PBEsol calculations in Quantum ESPRESSO are run on 8 crystals of space group Cmcm, one at a time, until one shows a heat capacity at 300 K of 21.47 J/(K·mol of atoms) within 0.20 J/(K·mol of atoms).

Each candidate's mean nearest-neighbour distance is already available from earlier calculations, as shown here.

<table>
<tr><th>candidate</th><th>mean nearest-neighbour distance (Å)</th></tr>
<tr><td>YGe</td><td>2.79</td></tr>
<tr><td>SrSi</td><td>2.84</td></tr>
<tr><td>VInO4</td><td>1.78</td></tr>
<tr><td>BaSi</td><td>2.91</td></tr>
<tr><td>HfSi</td><td>2.55</td></tr>
<tr><td>VAlO4</td><td>1.74</td></tr>
<tr><td>ZrSi</td><td>2.58</td></tr>
<tr><td>VGaO4</td><td>1.75</td></tr>
</table>

The choice follows a trend from earlier results for crystals of space group Cmcm: where the mean nearest-neighbour distance is larger, the heat capacity at 300 K is mostly higher as well. YGe is calculated first and gives 24.53 J/(K·mol of atoms). This is too high, so the next candidate has a smaller mean nearest-neighbour distance: HfSi, at 2.55 Å. It gives 22.40 J/(K·mol of atoms). To bring the value down, the next choice has a smaller mean nearest-neighbour distance: VInO4, with 1.78 Å, giving 18.57 J/(K·mol of atoms). The search ends without a match. Based on the results so far and the rule guiding the search, the wanted crystal should have a mean nearest-neighbour distance between 1.78 Å and 2.55 Å, but none of the untried candidates falls in that range. The closest result was that of HfSi, at 22.40 J/(K·mol of atoms).